Which of 12 crystals that contain gallium has a minimum optical phonon frequency of 38 cm⁻¹, within 6 cm⁻¹? To find out, the minimum optical phonon frequency was calculated for one candidate after another with PBE in VASP 6.6.1. Values of the bulk modulus from earlier calculations are available for all the candidates and are listed in the table.

| candidate | bulk modulus (GPa) |
|---|---|
| Al2Ga2SiO8 (C2/m) | 172.75 |
| Ga2CdS4 (I-4) | 37.37 |
| Sc2GaInO6 (P-3m1) | 153.32 |
| GaIn2As3 (I-4m2) | 51.73 |
| YAlGaN3 (Cm) | 154.85 |
| Al2GaSb2As (Imm2) | 52.15 |
| Ga5InAs3P3 (P3m1) | 65.27 |
| ScAl2GaO6 (P-3m1) | 195.96 |
| ScAl2GaO6 (R3) | 197.93 |
| GaB3P4 (P-43m) | 130.99 |
| AlGa2N3 (P-3m1) | 223.67 |
| AlGaIn2Sb4 (Cm) | 41.34 |

In earlier results for crystals that contain gallium, the bulk modulus and the minimum optical phonon frequency mostly rise together, with a higher bulk modulus going with a higher minimum optical phonon frequency, and this guided the choice.

I began with Al2Ga2SiO8, which gives 107 cm⁻¹.

Since the result is too high, I moved to Ga5InAs3P3, whose bulk modulus is lower at 65.27 GPa, and this gives 39 cm⁻¹.

The result is within the tolerance of the target, which means this is the crystal being looked for. The search took two runs.